## Selection by band gap among crystals of three elements

The search concerns which of 10 crystals of three elements has a band gap of 7.2 eV to within 0.2 eV. Candidates are evaluated one by one using HSE06@PBE in GPAW 26.7.0. Structural relaxation was performed separately, using PBEsol, before the properties were computed.

The following table gives the mean atomic mass of each candidate, which is known in advance.

| candidate | structure | mean atomic mass (u) |
|---|---|---|
| In2BN3 | Cmc2_1 | 47.1 |
| TaNbO5 | Pm | 50.6 |
| Ag3IBr2 | P-6m2 | 101.7 |
| BiSbO4 | C2/c | 65.8 |
| Mg2Zn3Te5 | Imm2 | 88.3 |
| MgZn3O4 | Cc | 35.6 |
| LiClO3 | P2_1/m | 18.1 |
| Sr2PI | R-3m | 83.3 |
| Ge6Te5S | P1 | 92.2 |
| CaClF | P4/nmm | 31.5 |

Candidates are selected on the basis that, for crystals of three elements, earlier results mostly link a higher mean atomic mass with a smaller band gap. Calculation of the first candidate, BiSbO4, gives 4.1 eV. A lower mean atomic mass is sought next because the value is too low, and CaClF, with a mean atomic mass of 31.5 u, gives 7.3 eV. This crystal is therefore the one sought, and the search was ended after two runs.